### Setting the volume per atom of Sc3CoC4 (Immm) through the biaxial strain in the (001) plane

For Sc3CoC4 (Immm), a volume per atom of 11.165 Å³ is wanted, within 0.030 Å³. The biaxial strain in the (001) plane that gives it is found from PBE calculations in GPAW 26.7.0. Only the settings -2, -1, 0, +1 and +2 % are available for runs.

A first run at -2 % gives 10.789 Å³. The present value is too low. The side to search is set by a known relation: stretching a crystal usually gives it more volume. Accordingly 0 % is used. It yields 11.108 Å³. The step went the right way. It fell short, so +1 % is taken next. It gives 11.271 Å³. The target of 11.165 Å³ is bracketed by 0 % and +1 %. These settings are neighbours, so nothing lies between them. Neither result is within the tolerance. 0 % gives the closest value, 11.108 Å³. The estimate from a straight line between the two is about +0.3 %.